At which pressure does the volume per atom of AlRu (CsCl type) reach 12.92 Å³, within 0.02 Å³? Calculations with LDA in SIESTA 5.4.2 can answer this. Runs were possible at a fixed set of settings only. These were 0, 2, 4 and 6 GPa.

A first calculation at 6 GPa gives 12.60 Å³.

The current value is too low. Here the physics helps, since pressure lowers the volume per atom. The next setting is therefore 2 GPa. It gives 12.80 Å³.

Fitting a straight line to the last two runs gives about -0.4 GPa. So the next run is at 0 GPa. It gives 12.91 Å³.

The value is within the tolerance. No further runs are needed.